Among 15 crystals of space group I-4, we look for one with a volume per atom of 17.37 Å³ within 0.80 Å³. The volume per atom is calculated for one candidate at a time with LDA in VASP 6.6.1. The mean atomic mass is available for all candidates and appears in the following table.

```
candidate   mean atomic mass (u)
BaSrAgSbO6                 55.06
ZnCu2PbS4                  65.99
Al2CdTe4                   96.68
MgGeSn2N4                  48.80
BiPS4                      61.37
InPS4                      45.67
AlCu2BSe4                  60.10
MgSi2GeN4                  26.14
SrTiSnPbO6                 55.74
HfHg2Se4                  127.94
ZnCu2GeS4                  49.17
BAsO4                      24.95
In2HgTe4                  134.38
Zr2SiGeO8                  34.26
MgZnCd2Te4                103.11
```

We rely on a trend found in earlier results for crystals of space group I-4. A higher mean atomic mass there mostly comes with a larger volume per atom. This trend informs which candidate to try.

Starting with BiPS4, the result is 22.64 Å³. This result is too high, so the next candidate should have a lower mean atomic mass. It is Zr2SiGeO8, with a mean atomic mass of 34.26 u, and gives 9.89 Å³. From a straight line through the last two results, the target lies at a mean atomic mass of about 50.16 u. The next candidate is ZnCu2GeS4, with 49.17 u. Its result is 17.71 Å³. This crystal meets the target within the tolerance. The search is complete.